Finding a given elastic constant C33 within crystals that contain zinc

The aim is to find, among 8 crystals that contain zinc, one with an elastic constant C33 of 142 GPa, within 3 GPa. Candidates are calculated one by one with vdW-DF-C09 in SIESTA 5.4.2. Earlier calculations give the volume per atom of each candidate:

```
candidate  structure  volume per atom (Å³)
Li2ZnSnS4      I-42m                  21.1
ZnNiBi2        P-3m1                  21.5
ZnSiN2           R3m                  10.6
ZnCl2           R-3m                  20.5
ScZnGe         P-62m                  17.1
Sc2Zn2S5       P-3m1                  18.4
Zn2AsI           R3m                  26.1
Zn2TeSe         P3m1                  25.3
```

The choice draws on earlier results for crystals that contain zinc: there, a larger volume per atom usually comes with a lower elastic constant C33. The search starts with Zn2TeSe, which gives 119 GPa. A smaller volume per atom should raise the result, so ZnNiBi2 (21.5 Å³) follows and gives 122 GPa. This is too low, so the next candidate has a smaller volume per atom: Li2ZnSnS4, at 21.1 Å³. It gives 59 GPa. The result for Li2ZnSnS4 moved away from the target, against the rule of thumb, so the volume per atom is not all that counts. The search goes on. Since the result lies below the target, ScZnGe comes next, with a smaller volume per atom of 17.1 Å³. Its value is 142 GPa. That matches the target of 142 GPa, so this is the crystal sought. The search ends after four runs.